Target in-plane stress of SnPb2Te2Se (Imm2) reached through the biaxial strain in the (010) plane

At which biaxial strain in the (010) plane does the in-plane stress of SnPb2Te2Se (Imm2) come to -0.31 GPa, within 0.05 GPa? This is determined with CHGNet 0.3.0 in the chgnet package. No settings other than -1.6, -0.8, +0.8 and +1.6 % were considered in the runs.

A first run at -1.6 % gives -0.72 GPa.

So far the value is too low. -0.8 % is tried next, since more stretching needs more tensile stress. It gives -0.31 GPa.

The target is thus met within the tolerance after two runs.